For TaGaO4 (Cmc2_1) I look for the biaxial strain in the (010) plane that brings the mean nearest-neighbour distance to 1.9125 Å, give or take 0.0006 Å, using PBE in VASP. I can only run the calculations at -2, -1, 0, +1 and +2 %.

The first setting I try is 0 %. Result: 1.9062 Å.

The value so far is too low. Since stretching a crystal usually moves its atoms apart, I moved to +2 %, which gives 1.9124 Å. +2 % meets the target: 1.9124 Å, after two runs.